### How the strain along [111] under uniaxial stress can be chosen to give SrO (rock salt) a required mean nearest-neighbour distance

This section shows how the strain along [111] under uniaxial stress needed for a mean nearest-neighbour distance of 2.564 Å in SrO (rock salt) can be found by calculation. We accept a deviation of 0.001 Å and use PBEsol in VASP 6.6.1. In the present case, a calculation can be run at -2.4, -1.6, -0.8 and 0 % only.

We begin at 0 % and obtain 2.567 Å.

The current value is too high. From physics we expect the following: stretching a crystal usually moves its atoms apart. Following this, we continue with −1.6 % and obtain 2.561 Å.

The last two runs define a straight line, which crosses the target at approximately −0.80 %. At the nearest available setting, −0.8 %, we obtain 2.564 Å.

This is within the tolerance of the target, so the search ends here after three runs.